Crystals of two elements: screening by effective electron mass

Among 12 crystals of two elements, one is sought whose effective electron mass equals 0.370 mₑ to within 0.010 mₑ. Candidates are calculated in turn with PW91, using VASP.

Earlier calculations provide the minimum direct gap for every candidate. These values are given in the following table.

| candidate | structure | minimum direct gap (eV) |
|---|---|---|
| GaN | zinc blende | 1.560 |
| Si3Ge | P3m1 | 0.617 |
| GeTe | R3m | 0.764 |
| CdSe | zinc blende | 0.476 |
| Al2O3 | R3m | 4.062 |
| AlN | zinc blende | 4.041 |
| GeO2 | rutile | 1.052 |
| Li2Se | antifluorite | 3.368 |
| PbSe | rock salt | 0.395 |
| BeTe | zinc blende | 3.635 |
| PbTe | rock salt | 0.807 |
| ZnSe | zinc blende | 1.143 |

The choice follows a trend seen in earlier results for crystals of two elements, in which a larger minimum direct gap mostly goes with a larger effective electron mass. The first calculation concerns GaN, and the result is 0.144 mₑ. The value lies below the target. The search therefore turns to AlN, whose minimum direct gap of 4.041 eV is larger, and obtains 0.377 mₑ. This value agrees with the target of 0.370 mₑ within the tolerance, so this crystal is the one sought.